**Identification of a crystal with a prescribed mean nearest-neighbour distance among crystals of space group Fmm2**

A mean nearest-neighbour distance of 1.492 Å, within 0.030 Å, is sought among 9 crystals of space group Fmm2. For this purpose, the candidates are calculated individually with VASP at the PBE+D3(BJ) level.

The following table gives the known mean atomic mass of each candidate.

<table>
<tr><th>candidate</th><th>mean atomic mass (u)</th></tr>
<tr><td>AlB7N8</td><td>13.42</td></tr>
<tr><td>AlB6N7</td><td>13.56</td></tr>
<tr><td>AlB4P5</td><td>22.51</td></tr>
<tr><td>AlB6Sb7</td><td>67.44</td></tr>
<tr><td>AlB6As7</td><td>44.02</td></tr>
<tr><td>TiCu2P2Cl2</td><td>43.97</td></tr>
<tr><td>AlB6P7</td><td>22.05</td></tr>
<tr><td>InB6As7</td><td>50.30</td></tr>
<tr><td>Cu2PbP2Cl2</td><td>66.73</td></tr>
</table>

In earlier results for crystals of space group Fmm2, the mean atomic mass and the mean nearest-neighbour distance mostly increase together. This relation, limited to crystals of space group Fmm2, served as a guide in the search. The first candidate is InB6As7, for which a mean nearest-neighbour distance of 1.985 Å is obtained. This result is too high, so a crystal with a lower mean atomic mass is taken next: AlB6N7, with a mean atomic mass of 13.56 u. It gives 1.466 Å. This is within the tolerance of the target, 1.492 Å, and this crystal is therefore identified as the one sought. The search ended after two runs.